It is asked at which biaxial strain in its plane the minimum direct gap of Bi2Te3 (single layer) reaches 1.30 eV, within 0.01 eV. The question is answered by calculations with PBE in GPAW 26.7.0. The settings open to calculation are restricted to -1, 0, +1 and +2 %.

A first calculation is made at 0 %, giving 1.24 eV. This value is too low. Since a single run does not show in which direction to proceed, a second run is made at +2 %. It gives 1.14 eV. A straight line drawn through the last two points meets the target at about -1.2 %. The next run is carried out at the nearest available setting, -1 %, with the result 1.29 eV. The tolerance is thereby met, and no further runs are needed.